Search over strain along [0001] under uniaxial stress for a target mean nearest-neighbour distance in TaCrWC (P-3m1)

At what strain along [0001] under uniaxial stress does the mean nearest-neighbour distance of TaCrWC (P-3m1) come to 2.2469 Å, within 0.0009 Å? To answer this, we carried out LDA calculations with Quantum ESPRESSO 7.5. The setting can take only the values -2.4, -1.2, 0, +1.2 and +2.4 %, and no other values were available for the calculations.

Starting at -2.4 %, we obtain 2.2436 Å.

Our value is too low. We know that stretching a crystal usually moves its atoms apart, so the next setting to try is -1.2 %, and it yields 2.2472 Å.

This is within the tolerance, so the search is complete.